We sought, among 9 crystals of space group P-43m, a crystal with a band gap of 1.93 eV, within 0.07 eV. The band gap was calculated for one candidate at a time with revPBE in FLEUR. The atomic positions and cell parameters used were those obtained from a previous PBEsol relaxation.

For all candidates, the mean atomic mass is available beforehand, as listed below.

| candidate | mean atomic mass (u) |
|---|---|
| Ag4SO | 79.9 |
| Mg4TiN4 | 22.3 |
| Cu4SO | 50.4 |
| Mg4ZrN4 | 27.2 |
| TaCu3S4 | 62.5 |
| Hg4Te3Se | 158.0 |
| Au4SO | 139.3 |
| Mg4SnN4 | 30.2 |
| Mg4HfN4 | 36.9 |

For crystals of space group P-43m, earlier calculations indicate that the band gap is mostly smaller where the mean atomic mass is higher. This relation informed the order in which candidates were examined.

The first candidate is Mg4ZrN4, for which the band gap comes out at 2.60 eV.

The value lies above the target. The next candidate, TaCu3S4, has a higher mean atomic mass of 62.5 u and yields 1.96 eV.

This crystal is therefore the one sought, and the search ends here.